Among 14 crystals of space group Pmm2 that contain antimony, a crystal with a maximum zone-centre phonon frequency without LO shift of 311.73 cm⁻¹, within 10.00 cm⁻¹, is sought. Candidates are calculated one after the other with PET-OMat-S in UPET 0.3.1. Earlier calculations provide the mean nearest-neighbour distance of every candidate, as shown below.

```
candidate     mean nearest-neighbour distance (Å)
Ga3In2TlSb6                                  2.76
In4Sb2AsP                                    2.73
In4BiSbP2                                    2.70
AlBSbP                                       2.19
AlBSbN                                       1.91
Ga6Sb5P                                      2.59
In2Ni3Pd3Sb2                                 2.61
Ni3Cu3Sb2                                    2.61
In6Sb5P                                      2.78
Ga2InBSb4                                    2.60
TiGa3In2Sb6                                  2.73
HfTiCuSb3                                    2.84
AlBSbAs                                      2.31
AlNi2Sb                                      2.47
```

In choosing candidates, use is made of earlier results for crystals of space group Pmm2 that contain antimony, in which a lower maximum zone-centre phonon frequency without LO shift was mostly found where the mean nearest-neighbour distance was larger.

A first calculation was made for In4Sb2AsP, giving 264.77 cm⁻¹. Since the result was too low, In2Ni3Pd3Sb2 was chosen next for its smaller mean nearest-neighbour distance of 2.61 Å. A value of 274.24 cm⁻¹ was obtained. A linear estimate from the last two results places the target near a mean nearest-neighbour distance of 2.13 Å. The closest remaining candidate is AlBSbP, at 2.19 Å, for which 591.12 cm⁻¹ was obtained. The linear estimate based on the last two results is a mean nearest-neighbour distance of about 2.56 Å. Since Ga6Sb5P, with 2.59 Å, comes nearest among the remaining candidates, it was chosen, and 319.39 cm⁻¹ was found. This is the crystal that was looked for, and no further candidates are examined. In total, four runs were required.